**Finding the biaxial strain in the (0001) plane that gives AlF3 (R-3c) a set band gap**

GPAW calculations with PBE0@PBE guide the search. The target is a band gap of 11.17 eV for AlF3 (R-3c), within 0.03 eV. We vary the biaxial strain in the (0001) plane. The crystal structures come from an earlier relaxation with PBEsol. Only a fixed set of settings is available: -3, -1.5, 0, +1.5 and +3 %.

We start at 0 %. The result is 11.06 eV.

This is below the target. We do not yet know the direction, so a second run at -1.5 % follows. It yields 11.19 eV. That is close enough to 11.17 eV, and we stop here after two runs.